The question was which of 14 crystals that contain oxygen had a density of 3.94 g/cm³, within 0.30 g/cm³. It was answered by PBEsol calculations in the unnamed code, one candidate after another. The mean atomic mass of every candidate was already known and is listed below.

\begin{tabular}{lr}
\hline
candidate & mean atomic mass (u) \\
\hline
PbO2 (CdI2 type) & 80 \\
Ca3GeO (Pm-3m) & 42 \\
SrRuO3 (I4/mcm) & 47 \\
HgO (P3\_121) & 108 \\
BaTiHO2 (P4/mmm) & 44 \\
Al2O3 (R-3) & 20 \\
SrHfO3 (I4/mcm) & 63 \\
KNbO3 (P4mm) & 36 \\
TiO2 (CdI2 type) & 27 \\
Ti3O4 (Amm2) & 30 \\
HfO2 (P2\_12\_12) & 70 \\
SiO2 (P6\_222) & 20 \\
HfO2 (P2\_1/c) & 70 \\
NaOH (P2\_1) & 13 \\
\hline
\end{tabular}

Among crystals that contain oxygen, a higher mean atomic mass mostly went with a higher density in earlier results, and the search made use of this. HgO was taken as the first candidate. Its density was 10.90 g/cm³. To bring the value down, a lower mean atomic mass was needed. SrRuO3, with a mean atomic mass of 47 u, came next and gave 6.62 g/cm³. Being too high, this pointed to a crystal with a lower mean atomic mass. The choice was Al2O3, with 20 u, and it gave 3.76 g/cm³. The value was within the tolerance, so this crystal was taken as the result of the search.